This section looks for the biaxial strain in the (10-10) plane at which ZnCdO2 (R3m) has a volume per atom of 14.03 Å³. A deviation of 0.02 Å³ is allowed. The calculations use r2SCAN in the unnamed plane-wave code. Runs are possible only at the following settings: -1.5, 0, +1.5 and +3 %.

A first run is made at -1.5 %. It gives 13.74 Å³. So far the result is too low. Since stretching a crystal usually gives it more volume, the next setting should be 0 %. The run with 0 % gives 13.89 Å³. Following a straight line through the last two points, the target lies near +1.4 %. The next run is therefore at +1.5 %. It gives 14.02 Å³. This result is within the tolerance of the target. The search ends here.